### Search among crystals of space group P-31m that contain oxygen for a given density

A density of 5.464 g/cm³, with a tolerance of 0.060 g/cm³, is to be found among 10 crystals of space group P-31m that contain oxygen. Each candidate is calculated separately with LDA in SIESTA. The known values of mean atomic mass for all candidates are given in the following table.

| candidate | mean atomic mass (u) |
|---|---|
| PbSb2O6 | 61 |
| SrAs2O6 | 37 |
| HgAs2O6 | 50 |
| SrRu2O6 | 43 |
| SrSb2O6 | 47 |
| GeSb2O6 | 46 |
| CaSb2O6 | 42 |
| PbAs2O6 | 50 |
| CdAs2O6 | 40 |
| BaSb2O6 | 53 |

Among crystals of space group P-31m that contain oxygen, mean atomic mass and density mostly rise together according to earlier results. This trend was used to pick the next candidate. GeSb2O6 was calculated first and gives 5.861 g/cm³. The value is too high. A candidate with a lower mean atomic mass, CaSb2O6 at 42 u, was calculated next and yields 5.295 g/cm³. A linear estimate from the last two results places the target near a mean atomic mass of 43 u. The closest remaining candidate is SrRu2O6, at 43 u, which gives 5.488 g/cm³. This crystal is thus the one that was sought, found after three runs.